There are 13 crystals of space group P4/mmm that contain carbon to choose from. We want one with a formation energy of -0.5902 eV/atom, give or take 0.0400 eV/atom. Each candidate is calculated in turn with LDA in Quantum ESPRESSO 7.5. Earlier calculations give the volume per atom of each candidate. The table lists them.

| candidate | volume per atom (Å³) |
|---|---|
| HfTiCO | 10.474 |
| NbWCN | 10.264 |
| Nb2CN | 10.581 |
| V2CN | 8.394 |
| TiTaC2 | 10.266 |
| TiCrCN | 8.789 |
| HfTiAsC | 14.688 |
| Y6AlPbC2 | 22.147 |
| TiNbCN | 10.040 |
| TiMoCN | 9.580 |
| TiAlCN | 9.068 |
| ZrTaC2 | 11.527 |
| ZrHfSiC | 15.325 |

A rule of thumb guides the next pick. In earlier results for crystals of space group P4/mmm that contain carbon, those with a larger volume per atom mostly have a higher formation energy.

The search begins with HfTiCO. The calculation gives -1.9225 eV/atom.

To bring the value up, we need a larger volume per atom. Y6AlPbC2 has 22.147 Å³ and gives -0.5773 eV/atom.

This crystal is the one that was sought, and the search stops.